# The maximum zone-centre phonon frequency without LO shift of crystals that contain hafnium: a targeted search

Which of 12 crystals that contain hafnium has a maximum zone-centre phonon frequency without LO shift of 574 cm⁻¹, within 20 cm⁻¹? The candidates are calculated one by one with r2SCAN in the unnamed plane-wave code.

The table below lists the candidates together with their mean atomic masses, which are already known.

```
candidate	structure	mean atomic mass (u)
Hf3Si3N8	P-6	52.3
HfSnO4	Cm	60.2
HfZnCu2S4	I-42m	62.4
HfVSi2	Pmmm	71.4
Y2HfGeO7	Cm	49.2
HfMoC	P3m1	95.5
BaCaHfTiO6	F-43m	50.0
HfNbN	P4/nmm	95.1
HfNb3C2N2	P-6m2	63.7
HfIn3N4	Pm-3m	72.4
HfTi2MoN4	I-4m2	53.3
HfSi3O8	C222	32.6
```

Within crystals that contain hafnium, earlier results show a lower maximum zone-centre phonon frequency without LO shift mostly accompanying a higher mean atomic mass, which guides the selection.

A first calculation for HfVSi2 yields 395 cm⁻¹. As the value falls short of the target, the next candidate is chosen with a lower mean atomic mass. This is HfTi2MoN4 (53.3 u), which yields 585 cm⁻¹. This crystal is therefore the one sought, and the search ends.